The target is a strain normal to the plane of −0.8 % for W2SeS3 (Cm), with a tolerance of 0.1 %. We vary the biaxial strain in the (100) plane and calculate each setting with GFN1-xTB in tblite 0.8.0. For this question the available settings are -2, -1, +1 and +2 %. Intermediate values cannot be run.

The search begins at −1 %, with a result of 0.4 %. The result so far is too high, and a crystal that is stretched in a plane usually gets thinner across it. On that basis the search continues with +2 %, which returns −0.8 %. This meets the target of −0.8 % within the tolerance, so no further runs are needed.